# Searching crystals of space group R-3 for a chosen band gap

There are 10 crystals of space group R-3 to choose from. We want one whose band gap is 0.592 eV, to within 0.100 eV. The band gap is calculated for each candidate in turn, with CP2K at the LDA level.

The table below shows the formation energy for each candidate. These values come from earlier calculations.

```
candidate  formation energy (eV/atom)
SbI3                           -0.730
MgTiB2O6                       -2.956
Zn3CdSe8                       -0.332
MgZrB2O6                       -3.068
CaMgC2O6                       -2.395
CaTiO3                         -3.464
Al2O3                          -3.314
SnPbBi2O6                      -1.343
CdGeO3                         -1.694
CaSnO3                         -2.500
```

Earlier results for crystals of space group R-3 show a trend. Those with a higher formation energy mostly have a smaller band gap. We use this to guide the choice. The first candidate is CdGeO3. Its band gap comes out as 1.717 eV. This is too high. So we pick a crystal with a higher formation energy: SbI3, at -0.730 eV/atom. It gives 1.894 eV. SbI3 went the wrong way. The formation energy alone does not decide the outcome. Since the value is too high, we look for a higher formation energy. Zn3CdSe8 has -0.332 eV/atom. It gives 0.569 eV. The result is close enough to the target. So this crystal is the one we wanted.